Search among crystals of space group P-4m2 for a specified value of the band gap

Calculations with MS2 in VASP are used to find, among 16 crystals of space group P-4m2, a crystal whose band gap equals 0.678 eV to within 0.100 eV. Only one candidate is calculated at a time. All calculations were performed on structures previously relaxed with r2SCAN.

The candidates are listed below together with their mean atomic masses, which are known in advance.

| candidate | mean atomic mass (u) |
|---|---|
| NbAlO4 | 31 |
| YNbO4 | 41 |
| Zn4Te3Se | 90 |
| Zr2HF | 51 |
| LuNbO4 | 55 |
| AlGaIn2Sb2As2 | 90 |
| TaIr2Mo5 | 131 |
| Mg4Te3Se | 70 |
| AlGaIn2As4 | 78 |
| ScNbO4 | 34 |
| LaNbO4 | 49 |
| AlGaIn2Sb4 | 102 |
| NbIr2Mo5 | 120 |
| Ca4Te3Se | 78 |
| In2AsP | 84 |
| Ga2BiSb | 118 |

The choice of the next candidate was guided by earlier results for crystals of space group P-4m2, according to which the band gap mostly falls as the mean atomic mass rises. For NbIr2Mo5, the first candidate, the band gap is calculated to be 0.000 eV. As the value falls short of the target, a candidate with a lower mean atomic mass is chosen, namely AlGaIn2Sb4 (102 u), which yields 0.345 eV. The straight line through the latest two results reaches the target near a mean atomic mass of 85 u. In2AsP, whose mean atomic mass of 84 u is the closest of the remaining candidates, is calculated next and gives 0.438 eV. A linear estimate from the two most recent results points to a mean atomic mass of about 38 u. The nearest remaining candidate is YNbO4, with 41 u, for which 1.943 eV is obtained. As the value exceeds the target, a candidate with a higher mean atomic mass is chosen, namely AlGaIn2As4 (78 u), which yields 0.653 eV. This crystal is thus the one sought, and no further candidates were calculated. In total, five runs were made.